### Picking a crystal by its lattice parameter c from among crystals of space group Cm that contain sulfur

My aim was a crystal with a lattice parameter c of 6.94 Å, within 0.05 Å, chosen from 10 crystals of space group Cm that contain sulfur. I calculated each candidate's lattice parameter c in turn with PBEsol in ABINIT 10.8.3.

For every candidate, the mean atomic mass is already known:

```
candidate  mean atomic mass (u)
GeSnS2                     63.9
Be6TeS5                    28.5
Cd2SeS                     84.0
KPH2SO3                    19.0
Cd4Se3S                    89.8
Sc2GaInS6                  46.7
CaMg2CdS4                  41.2
Cd4SeS3                    78.1
Be6Te5S                    60.3
Mg2ZnCdS4                  44.3
```

For crystals of space group Cm that contain sulfur, earlier results show a clear tendency: a higher mean atomic mass mostly comes with a larger lattice parameter c. I let this guide the choice. The search opens with Sc2GaInS6, whose lattice parameter c turns out to be 9.03 Å. The value is too high, so the next candidate has a lower mean atomic mass: KPH2SO3, at 19.0 u, giving 5.93 Å. Fitting a straight line to the last two results suggests a mean atomic mass of about 28.0 u. The nearest remaining candidate, Be6TeS5 with 28.5 u, gives 6.08 Å. The result is below the target, so I picked Mg2ZnCdS4, whose mean atomic mass is higher at 44.3 u. It gives 6.92 Å. With this, the search is over: this crystal is the one I was after.